Strain along [001] under uniaxial stress and the density of GaIn4Sb5 (Imm2)

This section records a search for the strain along [001] under uniaxial stress at which the density of GaIn4Sb5 (Imm2) equals 5.330 g/cm³ to within 0.004 g/cm³. All runs used PBE in VASP 6.6.1. Only the settings -2.4, -1.2, 0, +1.2 and +2.4 % are open to calculation here.

My first run was at -2.4 %, and the result is 5.417 g/cm³. The current value is too high. From physics, stretching a crystal usually lowers its density. The next setting is therefore -1.2 %, and there the value is 5.396 g/cm³.

A straight line through the two latest runs points to about +2.6 %. The nearest available setting is +2.4 %, where I obtained 5.331 g/cm³. I accepted this value, since it lies within the tolerance, and made no further runs.

The table below records every run, in the order in which I performed them.

| strain (%) | density (g/cm³) |
|---|---|
| -2.4 | 5.417 |
| -1.2 | 5.396 |
| 2.4 | 5.331 |